# Exercise: searching crystals of two elements for a wanted band gap

Which crystal has a band gap of 1.57 eV, within 0.20 eV? There are 10 crystals of two elements to choose from. We calculate the band gap for one at a time, with HSE06 in the unnamed code. All structures were first relaxed. This was done with PBE. For every candidate we already know the mean atomic mass. The table gives it.

| candidate | mean atomic mass (u) |
|---|---|
| NiO (R-3m) | 37.35 |
| NbN (WC type) | 53.46 |
| SnC (P6_3mc) | 65.36 |
| Li2O (Pn-3m) | 9.96 |
| Si7Ge (Pmm2) | 33.65 |
| NiTe (NiAs type) | 93.15 |
| Sn3Sb4 (P6_3/m) | 120.45 |
| Ge3N4 (Fd-3m) | 39.13 |
| Ge5C3 (P-43m) | 49.90 |
| Nb2S5 (C2) | 49.44 |

What do earlier results tell us? For crystals of two elements, the band gap is mostly smaller when the mean atomic mass is higher. We pick candidates with this in mind.

First we calculate NiO. This gives 4.45 eV. The value is above the target. The next candidate should have a higher mean atomic mass. We take NiTe, whose mean atomic mass is 93.15 u. The result is 0.00 eV. Fit a straight line to the last two results. The target then lies at a mean atomic mass of roughly 73.46 u. So we take SnC, whose mean atomic mass is 65.36 u. It gives 1.48 eV. This crystal meets the target of 1.57 eV. We stop after three runs.